My question here is simple: what share of Sc replaced by Al brings the formation energy of Sc5InN6 (C2/m) to -1.2123 eV/atom, give or take 0.0300 eV/atom? To find out, I ran PET-OMAD-S calculations in UPET 0.3.1. Only the following settings could be computed: 0, 20, 60, 80 and 100 %.

My first run, at 100 %, gives -1.0302 eV/atom.

At the edge of the available range, the first setting gives a value above the target. The search is thus restricted to one side. Setting 60 % is tried next and yields -1.2162 eV/atom.

That result lies within the tolerance, so two runs were all it took.

An interpolation between the runs suggests that exactly -1.2123 eV/atom is reached near 60.8 %.